Adjustment of pressure to set the lattice parameter a of Hf (hcp)

Target: a lattice parameter a of 3.150 Å for Hf (hcp), to within 0.002 Å. Variable: pressure. Calculations: PBEsol, the unnamed code. Calculations are available only at 0, 1, 2 and 4 GPa.

The search begins at 0 GPa with a result of 3.160 Å.

It is known that pressure usually shortens the lattice parameters. As the value so far is too high, the search continued with 1 GPa. The result was 3.150 Å.

The value of 3.150 Å at 1 GPa lies within the tolerance, and the search ends after two runs.